At which thickness of a film with (110) faces does the ionisation energy of GaP (zinc blende) reach 5.74 eV, within 0.01 eV? This is determined by calculations with rSCAN in GPAW. No settings other than 3.8, 5.8, 7.7 and 9.6 Å were considered in the calculations.

A first run is made at 7.7 Å. It gives 5.71 eV. As the value is too low and a single run gives no direction, a further run at 3.8 Å is required. It gives 5.95 eV. The results at 3.8 Å and 7.7 Å bracket the target. A run at 5.8 Å, in between, gives 5.74 eV. This value lies within the tolerance, so the search was concluded after three runs.

The runs are summarized in the following table in the order in which they were made.

```
thickness (Å)	ionisation energy (eV)
7.7	5.71
3.8	5.95
5.8	5.74
```